Finding a suitable work function among films that contain silver

The aim is to find, among 10 films that contain silver, a crystal with a work function of 3.84 eV, allowing 0.03 eV. Calculations with PBE in the unnamed code are done for one candidate after another.

Earlier calculations give the mean nearest-neighbour distance of each candidate, as listed in the following table.

| candidate | crystal structure | film | mean nearest-neighbour distance (Å) |
|---|---|---|---|
| Cu3AgPt(11-20) | R3m | 4.1 Å | 2.5296 |
| Al4CoAg(11-20) | R-3m | 6.2 Å | 2.4316 |
| GaAg2Sn(11-20) | P-6m2 | 6.5 Å | 2.6887 |
| Li2MgZnAg4(10-10) | R-3m | 5.3 Å | 2.7144 |
| Co3Ag2Rh(11-20) | – | 8 Å, Rh at the surface | 2.5030 |
| Co3Ag2Ru(11-20) | – | 8 Å, Ru at the surface | 2.5093 |
| Ag3Pd(100) | I4/mmm | 10.3 Å | 2.8409 |
| SrAg2Hg(001) | Cmcm | 7.5 Å | 2.9375 |
| AgSe(110) | – | 10 Å, Se at the surface | 2.5421 |
| ScAg2(110) | I4/mmm | 7.6 Å | 2.8864 |

For films that contain silver, earlier results indicate that the work function is mostly smaller where the mean nearest-neighbour distance is larger. This relation helps in choosing which candidate to try. A first calculation on Ag3Pd(100) yields 4.50 eV. Since the value is too high, we move to a crystal with a larger mean nearest-neighbour distance, namely SrAg2Hg(001) at 2.9375 Å. Its result is 3.61 eV. From a linear estimate based on the last two results, the target should lie at a mean nearest-neighbour distance near 2.9125 Å. The nearest remaining candidate, ScAg2(110) at 2.8864 Å, gives 3.98 eV. Taken together, the results so far and the rule that guided the search place the wanted crystal at a mean nearest-neighbour distance between 2.8864 Å and 2.9375 Å. None of the untried candidates falls in that range, so the search ends here without a match. The closest result came from ScAg2(110), with 3.98 eV.